### The strain along [110] under uniaxial stress at which InCuSe2 (I-42d) reaches the uniaxial stress I was after

Using PBEsol in the unnamed plane-wave code, I looked for the strain along [110] under uniaxial stress at which the uniaxial stress of InCuSe2 (I-42d) equals 1.0 GPa to within 0.1 GPa. Only the following settings could be computed: -1.6, -0.8, +0.8 and +1.6 %.

I started at -1.6 % and got -1.0 GPa.

So far the value was too low. It is well established that more stretching needs more tensile stress, so the next setting to try was +0.8 %, and it gave 0.5 GPa.

Drawing a straight line through the last two results, I expect the target near +1.60 %. I ran the closest available setting, +1.6 %, and got 1.0 GPa.

This falls within the tolerance, and I stopped there.